## The lattice parameter a of Pt2SiGe (Pmn2_1) as the pressure is varied

Our question concerns Pt2SiGe (Pmn2_1): what pressure brings its lattice parameter a to 3.5832 Å, give or take 0.0050 Å? To find out, we run PBEsol calculations in VASP. You are limited to the settings 0, 5, 10 and 20 GPa, and no runs can be made at values in between.

Our first run is at 0 GPa, and it comes out at 3.6381 Å. Our current result is too high, and we know that pressure usually shortens the lattice parameters. This tells us which side of the range to search, and the next run, with 10 GPa, gives 3.5804 Å. That is close enough to the target of 3.5832 Å, and the search stops after two runs. Interpolated between the runs, the setting for exactly 3.5832 Å comes out at around 9.51 GPa.